The aim here is to find the strain along [111] under uniaxial stress at which HfTiPb2O6 (Fm-3m) attains a mean nearest-neighbour distance of 2.128 Å, to within 0.001 Å. The answer comes from calculations with PBEsol, run in VASP 6.6.1. Calculations are available only at the following settings: 0, +1.5, +3 and +4.5 %.

An initial run is made at 0 %, and it gives 2.141 Å. With the extreme setting of the first run giving too high a result, every remaining candidate lay on a single side of it. Of these, +3 % was tried next, and the calculation returned 2.122 Å. Drawing a straight line through the last two points places the target near +2.1 %. The run is made at +1.5 %, the nearest possible setting, and returns 2.128 Å. The result falls within the tolerance, which concludes the search.